The lattice parameter b of Ta3CN2 (Amm2) as a function of share of Ta replaced by Nb, and where it meets the target

For Ta3CN2 (Amm2), we look for the share of Ta replaced by Nb that brings the lattice parameter b to 9.204 Å, allowing a tolerance of 0.002 Å. Each run is a calculation with PET-OMAD-S in UPET. It is worth stating the constraint explicitly: the only settings available for runs are 0, 33.3, 66.7 and 100 %.

At 33.3 %, the starting point, the result is 9.195 Å. The result lies below the target, and one run alone does not tell us the direction. At 0 % we get 9.177 Å.

We moved further from the target with that step. At 66.7 %, on the opposite side, the result is 9.203 Å. This is within the tolerance, and the search is complete after three runs.